### Search among crystals of four elements for a target effective electron mass

Among 11 crystals of four elements, one with an effective electron mass of 0.086 mₑ ± 0.020 mₑ is to be found. LDA calculations in Quantum ESPRESSO 7.5 are made for one candidate at a time. Prior to these calculations, the structures were relaxed with PBE. The band gap of each candidate, known from earlier calculations, is listed in the table below.

```json
[
  {"candidate": "ZrHfGe2O8", "structure": "I-4m2", "band gap (eV)": 3.99},
  {"candidate": "AlCuAsBr", "structure": "I2_12_12_1", "band gap (eV)": 0.93},
  {"candidate": "KLiTa2O6", "structure": "Pmm2", "band gap (eV)": 2.07},
  {"candidate": "ZnBeCdS3", "structure": "P3m1", "band gap (eV)": 1.50},
  {"candidate": "Y2ScInN4", "structure": "C2/m", "band gap (eV)": 0.89},
  {"candidate": "BaSrAu4O8", "structure": "I-4", "band gap (eV)": 1.39},
  {"candidate": "PbSbAsO6", "structure": "P312", "band gap (eV)": 1.88},
  {"candidate": "AlGa2InO6", "structure": "R3", "band gap (eV)": 2.34},
  {"candidate": "Al4As3PO16", "structure": "I-4", "band gap (eV)": 4.27},
  {"candidate": "MgZn2CdTe4", "structure": "Cm", "band gap (eV)": 0.87},
  {"candidate": "AlIn2AsP2", "structure": "P3m1", "band gap (eV)": 0.58}
]
```

Previous calculations on crystals of four elements mostly show a larger effective electron mass for those with a larger band gap. The search was guided accordingly.

The first candidate is KLiTa2O6, for which 0.469 mₑ is obtained. With the result above the target, BaSrAu4O8 is calculated next, as its band gap of 1.39 eV is smaller. This yields 2.471 mₑ. The rule of thumb is not followed by BaSrAu4O8, whose result lies further from the target. Other factors than the band gap must play a part, and the search is continued. Since the value is too high, a smaller band gap is looked for. AlIn2AsP2 (0.58 eV) is chosen and gives 0.048 mₑ. Following a straight line through the last two results, a band gap of about 0.59 eV should fit. MgZn2CdTe4, with 0.87 eV, is the nearest remaining and gives 0.076 mₑ. With 0.076 mₑ, MgZn2CdTe4 lies within the tolerance, and the search ends after four runs.